The biaxial strain in the (001) plane that brings SiGe5 (Imm2) to the wanted volume per atom

I search for the biaxial strain in the (001) plane that gives SiGe5 (Imm2) a volume per atom of 22.31 Å³, within 0.02 Å³. The runs use PBEsol in GPAW 26.7.0. The available runs cover -0.5, 0, +0.5 and +1 %, with nothing in between.

Starting at 0 %, I get a value of 22.44 Å³. So far the value comes out too high. I choose -0.5 % next because stretching a crystal usually gives it more volume, and it gives 22.30 Å³. That is within the tolerance, and the search stops here.